We seek the biaxial strain in the (110) plane for which the calculated mean nearest-neighbour distance of Sn (diamond) equals 2.843 Å within 0.002 Å. All runs use mBEEF in VASP. The admissible settings are -1, -0.5, 0, +0.5 and +1 %, and no values between them are computed.

At 0 %, the starting point, the result is 2.839 Å. The current value is too low, and stretching a crystal usually moves its atoms apart. Accordingly, +0.5 % is chosen next. It gives 2.844 Å. The target is reached within the tolerance after two runs, and the search ends here.